Finding the pressure that gives ZrTa2Nb3N6 (C2/m) a chosen mean nearest-neighbour distance

For ZrTa2Nb3N6 (C2/m), a mean nearest-neighbour distance of 2.1698 Å is targeted, with a tolerance of 0.0005 Å. The pressure is varied, and each setting is calculated with PET-MAD-S 1.6 in UPET. Each calculation must use one of the settings 0, 4, 8 and 12 GPa. Settings outside this list are not available.

A first calculation is made at 0 GPa. It yields 2.1808 Å.

It is known that pressure usually brings the atoms closer together. With the current value too high, this fixes the side on which the next setting lies. The run at 8 GPa gave 2.1723 Å.

A linear estimate from the last two results points to about 10.4 GPa. The run at 12 GPa, the closest available setting, gives 2.1699 Å.

The result meets the target of 2.1698 Å within the tolerance. No further run is needed, and the search ends after three runs.